## BaAl4 (I4/mmm): choosing the pressure to reach a target mean nearest-neighbour distance

For BaAl4 (I4/mmm), we search for the pressure that brings the mean nearest-neighbour distance to 2.7692 Å within 0.0060 Å. Each run is a PBEsol calculation in VASP. We can run the calculation at 0, 2, 4 and 8 GPa, and at no other setting.

A first run at 0 GPa yields 2.8351 Å. The result so far is too high, and pressure usually brings the atoms closer together. On that basis the search continues with 4 GPa, which returns 2.7728 Å. Since this is within the tolerance, we stop here.